**Biaxial strain in its plane required for a given electron affinity of SnS (single layer)**

The aim is to find the biaxial strain in its plane at which the electron affinity of SnS (single layer) reaches 3.23 eV, within 0.01 eV. This is determined by calculations with PBEsol in PySCF. Of all conceivable settings, runs are possible only at -0.75, 0, +0.75 and +1.5 %.

The first setting tested was 0 %, giving 3.16 eV. Being below the target, this value calls for a second run to show which way to go. At -0.75 %, 3.14 eV was obtained. Since the result departed further from the target, the search was continued on the other side at +0.75 %, where 3.18 eV was obtained. This moved towards the target without reaching it. Continuing in the same direction, +1.5 % gave 3.24 eV. This is within the tolerance of the target, and the search was ended after four runs. Interpolation between the runs indicates that exactly 3.23 eV would be reached at about +1.375 %.